Which of 10 crystals that contain scandium has an effective electron mass of 2.32 mₑ, to within 0.07 mₑ? To answer this, the effective electron mass is calculated for one candidate at a time, with PBE in the unnamed plane-wave code. Earlier calculations give the band gap for every candidate, as set out in the following table.

| candidate | structure | band gap (eV) |
|---|---|---|
| YScAlBiO6 | R3 | 2.650 |
| YSc2N3 | Cmcm | 0.548 |
| ScAlBi2O6 | R3 | 1.856 |
| YScNb2O8 | P2 | 3.560 |
| Sc3BN4 | Cmc2_1 | 0.823 |
| LuScO3 | R-3c | 3.080 |
| La2ScAlO6 | R3 | 3.980 |
| ScAlO3 | C2/c | 3.972 |
| Y2ScAlN4 | P-42m | 0.899 |
| La2ScAlO6 | P-6m2 | 3.232 |

The choice is guided by earlier results for crystals that contain scandium, in which those with a larger band gap mostly have a larger effective electron mass as well. The first candidate is YScAlBiO6, whose effective electron mass comes out as 1.46 mₑ. Since the value falls short of the target, the next candidate should have a larger band gap. This is ScAlO3, at 3.972 eV, which yields 2.36 mₑ. That matches the target, 2.32 mₑ, and the search ends here.